Finding the biaxial strain in the (11-20) plane that gives MgAl2C2 (P-3m1) a chosen density

Runs with PET-OMat-S in UPET 0.3.1 are used to find the biaxial strain in the (11-20) plane that brings the density of MgAl2C2 (P-3m1) to 3.060 g/cm³, within 0.006 g/cm³. Calculations are available only at -2.4, -1.6, -0.8 and 0 %.

The first result, at 0 %, is 2.942 g/cm³. The value so far is too low. Since stretching a crystal usually lowers its density, the next setting is −0.8 %, which gives 2.982 g/cm³. Through the last two results, a straight line meets the target at about −2.36 %, so the next run is at −2.4 %. It gives 3.058 g/cm³. That lies close enough to the target of 3.060 g/cm³, and the search stops here.